## ReB2 (P6_3/mmc): electron mean free path at 300 K against pressure

The goal is an electron mean free path at 300 K of 19.5 nm for ReB2 (P6_3/mmc), within 0.1 nm. The setting varied is the pressure. Calculations use PBEsol in the unnamed plane-wave code. Only the settings 0, 4, 8, 12 and 16 GPa are available for runs.

The first run is at 0 GPa. It gives 18.2 nm. The first run used the setting at one end of the range, and its value is too low. Only settings on one side of it remain. The next run uses 8 GPa. It gives 19.5 nm. The result is close enough to the target. The search finishes after two runs.